# Searching crystals that contain lead for a given maximum zone-centre phonon frequency without LO shift

Among 13 crystals that contain lead, which one has a maximum zone-centre phonon frequency without LO shift of 150.1 cm⁻¹ to within 30.0 cm⁻¹? I find out by calculating candidates one by one with PET-OMat-S, in UPET.

From earlier calculations, the candidates have the bulk moduli shown here.

| candidate | bulk modulus (GPa) |
|---|---|
| Mn6GePb (P4/mmm) | 98 |
| WGe3Pb3O12 (R3) | 27 |
| Cs2CuPbBr6 (Fm-3m) | 24 |
| ZnPbTe2 (R-3m) | 45 |
| TaPb2BiS6 (C2/m) | 59 |
| Si5Pb (P-1) | 68 |
| Si4PbC5 (I-4) | 179 |
| GaPb3 (Fm-3m) | 37 |
| Si5PbN8 (R-3m) | 224 |
| Sc2Pd2Pb (P4/mbm) | 93 |
| CaMnPb2 (I4/mmm) | 33 |
| Si3Pb3N8 (P-6) | 98 |
| Ca6PbBiN2 (Fm-3m) | 53 |

The choice is guided by a trend seen earlier for crystals that contain lead. Where the bulk modulus is higher, the maximum zone-centre phonon frequency without LO shift is mostly higher as well.

I start with Si5Pb and obtain 489.2 cm⁻¹. That is too high, so I turn to a crystal with a lower bulk modulus: Cs2CuPbBr6, whose bulk modulus is 24 GPa. It gives 153.1 cm⁻¹. This crystal fits 150.1 cm⁻¹, and it ends the search after two runs.